## Search of films that contain sulfur for a target ionisation energy

The search covers 10 films that contain sulfur. Target: an ionisation energy of 4.551 eV, tolerance 0.100 eV. Each candidate is calculated separately with revTPSS in VASP. Before these calculations, all structures had been relaxed with PBE. Band gap for each candidate, from earlier calculations:

```
candidate       crystal structure    film  band gap (eV)
Ba2SO(11-20)                 P3m1   9.2 Å           2.41
SnPbTeS(11-20)                R3m   8.8 Å           1.02
Li4SeS(11-20)                R-3m   4.2 Å           3.56
NaS(10-10)                  P-62m  17.7 Å           0.58
Mg4CdS5(11-20)                R3m   8.1 Å           2.88
Cd2SeS(11-20)                P3m1   8.6 Å           1.85
NaBiS2(100)                  Fdd2   8.1 Å           1.89
SnS(010)                     Pnma  10.1 Å           0.95
Mg2SeS(11-20)                P3m1  10.4 Å           3.31
Cd3TeSeS(010)                Imm2   8.9 Å           1.30
```

Within films that contain sulfur, earlier results link a larger band gap to a higher ionisation energy in most cases. The selection relies on this. First run: NaS(10-10), giving 3.817 eV. The result is below the target, so the next candidate has a larger band gap: SnPbTeS(11-20), at 1.02 eV. It gives 4.590 eV. The target of 4.551 eV is met by this crystal, and the search stops here.